The task is to find the pressure at which CdSe (wurtzite) has a density of 5.84 g/cm³, to within 0.02 g/cm³, using calculations with bond-order in LAMMPS. Only 0, 1, 2 and 4 GPa are available as settings for the runs, and any answer must be chosen from among them.

At 0 GPa, where we start, the calculation gives 5.75 g/cm³.

Since the value is too low and pressure raises the density, there is no need to test settings on the other side. The next run, at 1 GPa, produces 5.85 g/cm³.

This lies within the tolerance of the target, so the search ends here.

For an exact value of 5.84 g/cm³, interpolation between the runs gives a setting of about 0.90 GPa.